For BeSe (zinc blende), the density depends on the share of Be replaced by Cd. Runs with PBEsol in VASP find the share of Be replaced by Cd that gives 5.365 g/cm³, within 0.050 g/cm³. The choice of setting is limited to 0, 25, 50, 75 and 100 %.

Run 1 is at 75 %. It gives 5.515 g/cm³. The value is too high. One run does not show the direction. A second run at 25 % gives 4.837 g/cm³. The results at 25 % and 75 % bracket the target. So 50 % is next. Result: 5.263 g/cm³. No setting meets the tolerance. The neighbouring settings 50 % and 75 % give results on either side of 5.365 g/cm³. Neither is close enough. The closest is 50 %, with 5.263 g/cm³. A straight line between the two results reaches 5.365 g/cm³ at about 60 %.